Selecting from crystals of space group P4/mmm by volume per atom

The volume per atom is to be 13.4 Å³, within 0.9 Å³, for one of 9 crystals of space group P4/mmm. Candidates are calculated singly with PBEsol, using VASP 6.6.1. For every candidate the mean atomic mass is known in advance:

```
candidate,mean atomic mass (u)
Sr5AlCd4,91.47
Sr3Hf2TiO9,54.11
K2PtI4,111.55
Zn3Ni2Cu,62.85
Rb2PdBr4,85.28
Sr2LaBiO6,61.91
K2CaZnF6,29.76
LiInO,45.92
NaLiICl,48.07
```

We are guided by earlier results for crystals of space group P4/mmm: where the mean atomic mass is higher, the volume per atom is mostly larger as well.

The first candidate is Sr2LaBiO6. Its volume per atom comes out at 16.9 Å³. Too high, so Sr3Hf2TiO9 is tried next, with its lower mean atomic mass of 54.11 u. Result: 13.1 Å³. The target of 13.4 Å³ is met by Sr3Hf2TiO9 (13.1 Å³), after two runs.